**Finding a crystal among films with (111) faces that has the wanted net spin moment per atom**

We looked for a crystal with a net spin moment per atom of 2.167 μB, give or take 0.080 μB, among 12 films with (111) faces. Candidates were calculated one by one with revPBE in SIESTA. For the structures, we relied on a prior relaxation with PBEsol. The table below lists the density of states near the Fermi level of each candidate, as found in earlier calculations.

\begin{tabular}{lrrr}
\hline
candidate & crystal structure & film & DOS within 0.2 eV of the Fermi level (states/eV per atom) \\
\hline
Co(111) & fcc & 12.0 Å & 0.90 \\
Mn6Fe9Pt5(111) & – & 11 Å, Mn at the surface & 1.08 \\
VNi2Si3(111) & – & 12 Å, V at the surface & 0.58 \\
Fe9Pt5Ru6(111) & – & 11 Å, Ru at the surface & 1.32 \\
Fe2Co3Ni3(111) & – & 8 Å, Co at the surface & 0.93 \\
Fe3Pt(111) & Cu3Au type & 6.4 Å & 1.22 \\
Fe3Ni(111) & Cu3Au type & 8.1 Å & 1.10 \\
FePd3(111) & Cu3Au type & 8.8 Å & 0.77 \\
K2MoCl6(111) & Fm-3m & 5.6 Å & 0.66 \\
Fe2Ni3Pd3(111) & – & 8 Å, Pd at the surface & 0.72 \\
Fe2Ni3Pt3(111) & – & 8 Å, Pt at the surface & 0.72 \\
FeNi3(111) & – & 8 Å, Ni at the surface & 0.78 \\
\hline
\end{tabular}

The choice is guided by earlier results for films with (111) faces, where the net spin moment per atom is mostly larger when the density of states near the Fermi level is higher.

We start with Fe2Co3Ni3(111), which gives 1.585 μB.

Since that is too low, we pick Fe3Ni(111), whose density of states near the Fermi level is higher at 1.10 states/eV per atom. Its result is 2.113 μB.

That matches the target of 2.167 μB, so the search ends here.